Al2O3 (C2/m): setting the uniaxial stress with the strain along [001] under uniaxial stress

Using PBE in SIESTA, we look for the strain along [001] under uniaxial stress that brings the uniaxial stress of Al2O3 (C2/m) to 5.0 GPa, with a tolerance of 0.5 GPa. The available settings are limited to -2, -1, +1 and +2 %.

We start at -2 % and get -5.6 GPa. Our current value is too low, and more stretching needs more tensile stress. The search therefore moves to -1 %, which gives -2.7 GPa. Drawing a straight line through the last two results, we expect the target near +1.7 %. We take the closest available setting, +2 %, and get 5.0 GPa. This lies within the tolerance around the target of 5.0 GPa, and the search stops after three runs.

Here is a summary of all the runs above, kept in the order in which they were carried out.

| strain (%) | uniaxial stress (GPa) |
|---|---|
| -2 | -5.6 |
| -1 | -2.7 |
| 2 | 5.0 |